The task is to find the biaxial strain in the (001) plane at which the mean nearest-neighbour distance of Ge3Sn (P2_1/m) reaches 2.512 Å, within 0.002 Å. This is determined by calculations with r2SCAN in VASP. Only the settings -0.8, 0, +0.8 and +1.6 % can be run.

Run 1 at 0 % gives 2.524 Å.

The current result is too high. Since stretching a crystal usually moves its atoms apart, the next run uses -0.8 %, on the side this indicates. It gives 2.513 Å.

This is within the tolerance, and the search ends.